The share of Se replaced by S at which BiSbTeSe2 (single layer) has an ionisation energy of 5.865 eV (tolerance 0.020 eV) is determined from a series of WC calculations with SIESTA. Structures: relaxed with PBEsol prior to the calculations reported here. Calculations are available only at 0, 50, 75 and 100 %.

The first run, at 0 %, gives 5.706 eV. Run 1 was placed at a boundary setting and returned a value below the target. All remaining candidates lie on one side of it. The next run, at 50 %, returned 5.851 eV. This meets the target within the tolerance. No further runs were made.